For Zn4TeSe2S (Pmm2), the lattice parameter b depends on pressure. The aim is a value of 7.97 Å, within 0.01 Å. The calculations are done with PBEsol in Quantum ESPRESSO. The settings at which a calculation may be performed are restricted to 0, 1, 2 and 4 GPa.

A first calculation at 0 GPa gives 8.04 Å.

So far the result was too high. It is known that pressure usually shortens the lattice parameters. That pointed to 2 GPa as the next setting. The run gave 7.97 Å.

The target is 7.97 Å, and this is within the tolerance. We stop here.